### Finding a target volume per atom among crystals of space group Pm that contain oxygen

Goal: a volume per atom of 13.1 Å³, to within 0.2 Å³. The candidates are 8 crystals of space group Pm that contain oxygen. SevenNet-l3i5 calculations in SevenNet 0.13.0 are run for one at a time. The table lists the known mean atomic mass of each candidate:

```json
[
  {"candidate": "ZrHfGe2O8", "mean atomic mass (u)": 45},
  {"candidate": "TiTaNb2O8", "mean atomic mass (u)": 45},
  {"candidate": "MgZnO2", "mean atomic mass (u)": 30},
  {"candidate": "MgCd3O4", "mean atomic mass (u)": 53},
  {"candidate": "LaLu2YO6", "mean atomic mass (u)": 67},
  {"candidate": "Si2GeSnO8", "mean atomic mass (u)": 31},
  {"candidate": "Ba2SrTi3O9", "mean atomic mass (u)": 43},
  {"candidate": "AlGa3O6", "mean atomic mass (u)": 33}
]
```

A rule from earlier results applies to crystals of space group Pm that contain oxygen. Those with a higher mean atomic mass mostly have a larger volume per atom. So the mean atomic mass guides the choice.

We start with MgZnO2. The result is 12.3 Å³.

Below target, so the search turns to a higher mean atomic mass. AlGa3O6 has 33 u and gives 10.3 Å³.

For AlGa3O6, the value went the wrong way. So mean atomic mass alone does not decide the result. We continue. Result too low. Moved to a higher mean atomic mass with MgCd3O4 (53 u): 15.8 Å³.

By a straight line through the last two points, the target needs a mean atomic mass near 43 u. Ba2SrTi3O9 is closest, at 43 u, and gives 13.2 Å³.

The result matches 13.1 Å³ within the tolerance. The search among the crystals stops here.